The biaxial strain in the (001) plane at which the density of ZrSiGe2O8 (C2) reaches 3.11 g/cm³, within 0.02 g/cm³, is determined from PBEsol calculations performed with VASP. The accessible settings were limited to -3, -1.5, 0, +1.5 and +3 %, and no intermediate values were considered.

The first run, at −1.5 %, gives 3.32 g/cm³. Because stretching a crystal usually lowers its density and the current value was too high, +1.5 % was chosen for the next run, giving 3.11 g/cm³. The result falls within the tolerance, and the search was terminated at this point.